Target: a density of 8.35 g/cm³ for ReWS4 (P-6m2), tolerance 0.04 g/cm³. Variable: pressure. Calculations: rev-vdW-DF2 in VASP 6.6.1. Runs are available only at the following settings: 0, 1.5, 3, 4.5 and 6 GPa.

At 6 GPa, the first result is 8.50 g/cm³. Pressure raises the density. With the value too high, this points to 3 GPa as the next setting. Result: 8.19 g/cm³. A straight line through the last two runs reaches the target at about 4.5 GPa. The nearest available setting is 4.5 GPa, which gives 8.36 g/cm³. This satisfies the tolerance, so no further runs are needed. Total: three runs.

The runs are summarized below in the sequence in which they were carried out.

| pressure (GPa) | density (g/cm³) |
|---|---|
| 6 | 8.50 |
| 3 | 8.19 |
| 4.5 | 8.36 |